This search covers 13 crystals of space group P-4m2. The aim is a band gap of 1.4 eV, within 0.1 eV, calculated with RPBE in GPAW, one crystal after another.

We already have the mean atomic mass of each candidate, listed here:

| candidate | mean atomic mass (u) |
|---|---|
| In2SbAs | 107 |
| MnHgS2 | 80 |
| SiC3 | 16 |
| Al2SbAs | 63 |
| CdHgS2 | 94 |
| GaAlSb2 | 85 |
| Si3C | 24 |
| Ga2SbAs | 84 |
| LaNbO4 | 49 |
| ZnBeS2 | 35 |
| B2SbAs | 55 |
| ZrHf3O8 | 63 |
| Hg2TeSe | 152 |

For crystals of space group P-4m2, earlier results link a higher mean atomic mass to a smaller band gap in most cases. That guides which candidate comes next.

Si3C goes first, with a band gap of 0.0 eV. Below target, so a lower mean atomic mass is next: SiC3 (16 u) gives 1.4 eV. That matches 1.4 eV, and the search ends with this crystal after two runs.